We ask at which thickness of a film with (11-20) faces the band gap of ZnTe (P6_422) reaches 1.55 eV, within 0.01 eV, and answer with HISS calculations in the unnamed plane-wave code. The crystal structures stem from an earlier HSE06 relaxation. Runs are available at 5, 7.1, 9.2 and 11.4 Å and at no other setting.

We start at 9.2 Å and obtain 1.53 eV. Too low so far. Lacking a direction from a single run, we calculate at 7.1 Å and obtain 1.55 eV. With this the search reaches 1.55 eV within the tolerance and stops.